**The density of PbClF (P4/nmm) as a function of pressure: work so far**

For PbClF (P4/nmm), the task is to tune the pressure until the density is 7.95 g/cm³, within 0.03 g/cm³. Each setting is calculated with PBEsol in Quantum ESPRESSO. The available settings are 0, 2, 4 and 6 GPa, and any answer must come from this list.

The search begins at 0 GPa, with a result of 7.32 g/cm³. Our current value was too low. Physics helps here: pressure raises the density. That fixes the side of the next setting, 2 GPa, and the run there gave 7.56 g/cm³.

The last two runs define a straight line that crosses the target at about 5.3 GPa. At 6 GPa, the closest setting we can use, the result is 7.96 g/cm³. The value is within the tolerance, and we stopped the search at this point, after three runs in total.

The table below lists all runs described above, in the order in which they were made.

| pressure (GPa) | density (g/cm³) |
|---|---|
| 0 | 7.32 |
| 2 | 7.56 |
| 6 | 7.96 |